Which of 11 crystals that contain gallium comes to a band gap of 1.5 eV, within 0.1 eV, was determined through successive PBE calculations in CP2K, one candidate per run. The underlying structures are those obtained from an earlier relaxation with LDA.

The following table lists the candidates with their previously known mean atomic masses.

| candidate | mean atomic mass (u) |
|---|---|
| Al3Ga3Au2Ir2 (Pm) | 107 |
| AlGa4In3Sb8 (R3m) | 102 |
| GaSb (zinc blende) | 96 |
| GaCuTeSe (I2_12_12_1) | 85 |
| Ga3Au2Ir2Si3 (Pm) | 107 |
| AlGa2As3 (P3m1) | 65 |
| GaIn5P6 (Pm) | 69 |
| ScGaN2 (R-3m) | 36 |
| Ce3Ga (Cu3Au type) | 123 |
| NbVGa6 (C2/m) | 70 |
| GaAgTeSe (I2_12_12_1) | 96 |

Among crystals that contain gallium, a higher mean atomic mass has in earlier results mostly gone with a smaller band gap, which served as a guide in choosing the next candidate. A calculation for GaAgTeSe, the first candidate, yields 0.4 eV. The value being too low, the search turns to ScGaN2, which has a lower mean atomic mass (36 u). Its calculated value is 1.5 eV. This crystal is therefore the one that was sought, and the search ended there.